### Screening crystals that contain nitrogen by density

Question: which of 15 crystals that contain nitrogen has a density of 7.307 g/cm³, within 0.200 g/cm³? We calculate the density one candidate at a time, using PET-OMat-S+D3(BJ) in UPET 0.3.1. Each candidate comes with a known mean atomic mass, shown here.

```
candidate      structure  mean atomic mass (u)
Na2TaNO6             R32                  33.7
Y2Sc2InN5           C2/m                  45.3
Ge2N2O            Cmc2_1                  37.9
Hf3Si3N8            R-3m                  52.3
Sc2Al2InN5          R-3m                  32.9
ScIn5N6             P31m                  58.6
Si5CN8               I-4                  18.9
AlIn3AsN3             Pm                  61.0
Ta3B3N8               Pm                  49.1
AlGa3B4P4N4        P-6m2                  28.7
Mg2SiSnN4          I-42m                  31.4
GaN             wurtzite                  41.9
Y2ScAlN4            C2/m                  38.2
InN          zinc blende                  64.4
Si3As3N           P6_3/m                  46.1
```

The choice is guided by earlier results for crystals that contain nitrogen. They show that a higher mean atomic mass mostly comes with a higher density.

The search begins with Sc2Al2InN5, which gives 5.298 g/cm³.

The value falls short. Hf3Si3N8 has a higher mean atomic mass, namely 52.3 u. We calculate it and get 8.097 g/cm³.

A straight line through the last two results puts the target at a mean atomic mass of about 46.8 u. Of the remaining candidates, Si3As3N comes nearest (46.1 u). It gives 3.794 g/cm³.

A straight line through the last two points hits the target near a mean atomic mass of 51.2 u. The best remaining match is Ta3B3N8, at 49.1 u. Its result is 7.361 g/cm³.

This crystal meets the target of 7.307 g/cm³ within the tolerance. We stop here, after four runs.